**The transverse speed of sound of crystals of three elements and the choice of a candidate**

This search covers 12 crystals of three elements. The target is a transverse speed of sound of 2.82 km/s, within 0.10 km/s, calculated with PET-MAD-S 1.6 in UPET 0.3.1 for one candidate at a time.

Values of volume per atom from prior calculations are available for all candidates:

| candidate | structure | volume per atom (Å³) |
|---|---|---|
| La3ScC | Pm-3m | 29.35 |
| ZrNb3C4 | Pmmm | 11.66 |
| GePb3C2 | P2_1 | 22.72 |
| Al5As2P3 | R3m | 21.46 |
| TaNbB2 | P4/mmm | 12.29 |
| MgZn3Se4 | I-42m | 23.58 |
| LiAsSe2 | P4/mmm | 19.64 |
| Sc4Cu3Au | Im-3m | 17.77 |
| Al2InP3 | P3m1 | 22.19 |
| SiGe3Sn2 | Cm | 26.29 |
| InIrAs | half-Heusler | 19.63 |
| AlGa5N6 | Cm | 11.21 |

Within crystals of three elements, earlier data show that crystals with a larger volume per atom mostly have a lower transverse speed of sound. This is used to direct the search.

First, InIrAs is calculated, giving 1.20 km/s.

This is too low, so a crystal with a smaller volume per atom is taken next: AlGa5N6, whose volume per atom is 11.21 Å³. It gives 4.46 km/s.

The result exceeds the target, so the search turns to a larger volume per atom. With Sc4Cu3Au, whose volume per atom is 17.77 Å³, the value is 2.49 km/s.

The value lies below the target. The next candidate has a smaller volume per atom: TaNbB2, at 12.29 Å³, which gives 3.82 km/s.

The search ends here without a match. On the results so far and the rule guiding the search, the sought crystal should have a volume per atom between 12.29 Å³ and 17.77 Å³, but none of the untried candidates falls in that range. The nearest result was that of Sc4Cu3Au, at 2.49 km/s.